The search covers 11 crystals of space group P3m1 and looks for a volume per atom of 19.380 Å³ ± 0.400 Å³. Each candidate gets its own rVV10 calculation in the unnamed plane-wave code.

The following list shows the mean atomic mass, known for all candidates.

| candidate | mean atomic mass (u) |
|---|---|
| Si3Sn4C9 | 41.70 |
| PdSeS | 72.48 |
| Ga2NCl | 47.23 |
| ZnGe2SnO5 | 45.48 |
| AlB5As2N4 | 23.91 |
| Sc5InSbN5 | 44.28 |
| GaInSbN | 80.08 |
| Ta2W2TeSe4S3 | 105.77 |
| Re4Te3Se3S2 | 119.06 |
| WSnSeS3 | 79.62 |
| Hg8WSe6S | 143.40 |

The choice follows a trend seen in earlier results for crystals of space group P3m1. Those with a higher mean atomic mass mostly have a larger volume per atom. We start with Si3Sn4C9. Its volume per atom comes out as 13.341 Å³. The result stays under the target. The next candidate, WSnSeS3, has a higher mean atomic mass (79.62 u) and gives 22.084 Å³. A linear estimate points to a mean atomic mass of roughly 67.89 u. The closest remaining candidate is PdSeS, with 72.48 u. It yields 19.517 Å³. This crystal is the one the search looks for, and the search ends after three runs.